**Finding the pressure that gives ScGa3N4 (P-6m2) the wanted change in volume per atom**

This part looks for the pressure that gives ScGa3N4 (P-6m2) a change in volume per atom of -0.994 %, within 0.100 %. All runs use PBE in Quantum ESPRESSO. The workflow supports runs at 1.5, 3, 4.5 and 6 GPa and at no other settings.

The starting point is 4.5 GPa, with a result of -2.652 %. The value is too low. With a single run we cannot yet tell the direction, so the next run is at 1.5 GPa, which gives -0.973 %. With that, the result is within the tolerance and the search is done. To hit -0.994 % exactly, interpolation between the runs points to about 1.54 GPa.